Search among crystals of space group Cmmm that contain nitrogen for a given density

Calculations with PET-OMAD-S in UPET, one candidate at a time, look for a density of 8.9 g/cm³ within 0.3 g/cm³ among 10 crystals of space group Cmmm that contain nitrogen. Candidates and their known mean atomic mass:

```
candidate  mean atomic mass (u)
YSc7N8                     32.2
Ti3NbN4                    36.6
Zr2HfTiN4                  58.1
Hf3NbN4                    85.6
Hf2NbN3                    82.0
Sc3InN4                    38.2
YSc6InN8                   36.6
Zr3MoN4                    53.2
TiNb7N8                    50.6
Zr3NbN4                    52.8
```

Earlier results for crystals of space group Cmmm that contain nitrogen show that a higher mean atomic mass mostly goes with a higher density. This guides the choice of candidates. First candidate: YSc6InN8, 5.2 g/cm³. Below the target, so a higher mean atomic mass is tried next. Zr2HfTiN4, at 58.1 u, gives 8.7 g/cm³. Match found after two runs: this crystal meets 8.9 g/cm³ within tolerance.